Calculations (EAM, LAMMPS 22 Jul 2025) are used to find at which strain along [001] under uniaxial stress the transverse strain of Au3Pd (Cu3Au type) equals -0.671 %, to within 0.100 %. Runs are possible only at the following settings: -3, -1.5, +1.5 and +3 %.

The first run is made at -1.5 %. Result: 0.695 %. The value so far is too high. Since a crystal that is stretched in one direction usually shrinks across it, the next setting was taken on the side this indicates: +3 %, which gave -1.260 %. The linear estimate is about +1.6 %. Nearest setting: +1.5 %. Result: -0.651 %. The value is within the tolerance, and the search was stopped here, after three runs.